We look for a minimum direct gap of 3.004 eV, within 0.060 eV, among 11 crystals that contain sodium, calculating one candidate at a time with rSCAN in GPAW 26.7.0. The crystal structures were relaxed beforehand with another method, PBEsol.

For guidance we use the mean atomic mass, which is known for all candidates:

| candidate | structure | mean atomic mass (u) |
|---|---|---|
| Na3BS3 | C2/c | 25 |
| NaLiLu2O4 | I-4m2 | 55 |
| NaAgBr2 | R-3m | 73 |
| Na2Te | antifluorite | 58 |
| NaBiSe2 | R-3m | 97 |
| NaAgCl2 | R-3m | 50 |
| NaSbN2 | R-3m | 43 |
| CsNaPb2Br6 | P4/mmm | 105 |
| Na3CaLaSe4 | P-43m | 63 |
| CsNaPb2I6 | P4/mmm | 133 |
| Cs2NaScI6 | Fm-3m | 110 |

For crystals that contain sodium, earlier results suggest that the minimum direct gap is mostly smaller when the mean atomic mass is higher. We let this guide the search.

The calculation for NaBiSe2, the first candidate, gives 1.600 eV. The result is below the target, so we move to a lower mean atomic mass. The crystal NaSbN2, at 43 u, gives 2.448 eV. Since the value is too low, the next candidate has a lower mean atomic mass: Na3BS3 with 25 u, giving 3.019 eV. This is the crystal we were looking for.